The task is to find which of 11 films that contain aluminium has a surface energy of 1.228 J/m², within 0.030 J/m². We shall calculate the surface energy with EAM in LAMMPS, taking one candidate after another.

Before we begin, it helps to look at the mean nearest-neighbour distance of each candidate, known from earlier calculations.

| candidate | crystal structure | film | mean nearest-neighbour distance (Å) |
|---|---|---|---|
| Al2Cu(101) | I4/mcm | 7.6 Å | 2.50 |
| AlAg4(10-11) | R-3m | 7.5 Å | 2.79 |
| Al4Cu(110) | I4/mmm | 8.0 Å | 2.62 |
| TiAl(11-20) | WC type | 8.6 Å | 2.77 |
| Al4Ni3(001) | C2/m | 13.7 Å | 2.39 |
| TaAl2Ni(100) | I-4m2 | 3.8 Å | 2.63 |
| Al5Ag(001) | P2/m | 6.9 Å | 2.81 |
| Al6Co(100) | C2/m | 8.6 Å | 2.53 |
| AlCu4(0001) | R-3m | 10.4 Å | 2.54 |
| AlCoNi(11-20) | P3m1 | 5.2 Å | 2.45 |
| AlFe2Co3(110) | P4/mmm | 6.1 Å | 2.44 |

In earlier results for films that contain aluminium, the mean nearest-neighbour distance and the surface energy mostly move in opposite directions, with a larger mean nearest-neighbour distance going with a lower surface energy. This tells us which candidate to pick.

1. The search starts with Al4Cu(110), for which we obtain 1.074 J/m².
2. That is too low, so we pick a crystal with a smaller mean nearest-neighbour distance: AlCu4(0001), whose mean nearest-neighbour distance is 2.54 Å. It gives 1.141 J/m².
3. The last two results define a straight line that reaches the target at a mean nearest-neighbour distance of about 2.44 Å. AlFe2Co3(110), with 2.44 Å, is the closest of the remaining crystals, and it gives 1.703 J/m².
4. If we draw a straight line through the last two results, the target falls at a mean nearest-neighbour distance of roughly 2.52 Å. The closest remaining candidate is Al6Co(100) (2.53 Å), which gives 0.715 J/m².
5. Fitting a straight line to the last two results, we expect the target near a mean nearest-neighbour distance of 2.48 Å. We try Al2Cu(101), the nearest remaining candidate at 2.50 Å, and get 1.220 J/m².

That is close enough to the target of 1.228 J/m², so the search ends with this crystal.